**Screening crystals that contain indium for a wanted density**

Out of 10 crystals that contain indium, we want the one with a density of 4.5 g/cm³ within 0.1 g/cm³. The density comes from r2SCAN+D3(BJ) calculations in VASP 6.6.1, done candidate by candidate.

The table below lists the mean atomic mass of each candidate, which is already known.

| candidate | structure | mean atomic mass (u) |
|---|---|---|
| AlGa2InSb4 | R3m | 96.0 |
| In2BiSbTe6 | Pm | 132.6 |
| AlIn7Te8 | Cm | 115.7 |
| In2Te3 | R-3m | 122.5 |
| Mg2In2Te2S3 | P-3m1 | 70.0 |
| GaInTeSe | P6_3mc | 97.8 |
| GaInTeSe | P-6m2 | 97.8 |
| InB3P2N2 | P2_1/m | 29.7 |
| In4Se3S | C2/m | 91.0 |
| AlIn2B3N6 | P3m1 | 31.1 |

For crystals that contain indium, earlier results show a density that is mostly higher where the mean atomic mass is higher. We let this guide which candidate to try. For GaInTeSe (P-6m2), the first candidate, the density is 5.4 g/cm³. To bring the value down we choose a lower mean atomic mass: Mg2In2Te2S3 has 70.0 u and gives 4.5 g/cm³. The result lies within the tolerance, so this crystal is the one we wanted.